## Adjustment of biaxial strain in the (0001) plane toward a set Fermi velocity for Sc (R-3m)

The aim was to find the biaxial strain in the (0001) plane at which the Fermi velocity of Sc (R-3m) reached 2.05 ×10⁵ m/s, within 0.01 ×10⁵ m/s. Calculations with PBEsol in FLEUR MaX-R8.1 were used. Runs were possible only at -1, 0, +1 and +2 %.

The search started at 0 %, which gave 2.08 ×10⁵ m/s.

One run above the target left the direction open, so the next was made at -1 %. It gave 2.05 ×10⁵ m/s. The tolerance was met at this point, and the search for 2.05 ×10⁵ m/s was complete.